The question here is which share of Si replaced by Sn brings the volume per atom of Si3GeO8 (P3) to 19.723 Å³ within 0.300 Å³, and we address it with MACE-MPA-0+D3(BJ) in MACE 0.3.16. Because the runs could be performed only at 0, 33.3, 66.7 and 100 %, the search for the wanted value is restricted to these settings.

A first calculation at 100 % gives 22.478 Å³. With the first run at a limit of the range and its value too high, the search could move in one direction only. It turned next to 33.3 %, and the result was 18.287 Å³. Drawing a straight line through the last two results places the target near 56 %. The run at 66.7 %, the nearest possible setting, gives 19.767 Å³. The result falls within the tolerance, which ends the search after three runs.